We want to find the pressure at which ZrB2 (P6/mmm) has a lattice parameter a of 3.1374 Å, within 0.0030 Å. The runs are done with PET-MAD-S 1.6, using UPET. It is worth stating the constraint explicitly: the only settings available for runs are 0, 2.5, 5 and 10 GPa.

The first run, at 0 GPa, gives 3.1598 Å. The value so far is too high. Since pressure usually shortens the lattice parameters, the next setting should lie on the side this indicates, and so we take 2.5 GPa, which gives 3.1450 Å.

That moved toward the target without reaching it. The next run is further on, at 5 GPa, and gives 3.1313 Å. Here the search ends without a match. The settings 2.5 GPa and 5 GPa are neighbours, and the target of 3.1374 Å falls between their results, but neither result lies within the tolerance. The closer of the two is 5 GPa, at 3.1313 Å. A straight line between the two results would reach the target at about 3.9 GPa.